I want to know at what share of Sr replaced by Mg the volume per atom of Sr (hcp) comes to 45.11 Å³, within 3.00 Å³, and I determine this from PET-OMat-S calculations run in UPET 0.3.1. Runs are available only at 0, 12.5, 50, 75 and 100 %.

The first run, at 12.5 %, gives 50.00 Å³. That is too high, and one run does not tell me which direction to go, so I tried 75 % next. It gives 29.67 Å³. The target lies between the results at 12.5 % and 75 %, so I ran 50 % next. It gives 36.45 Å³. No setting meets the target. The target of 45.11 Å³ lies between the results for 12.5 % and 50 %, which are neighbours, but neither is within tolerance. The closest is 12.5 % with 50.00 Å³. A straight line between the two results reaches 45.11 Å³ at about 26 %.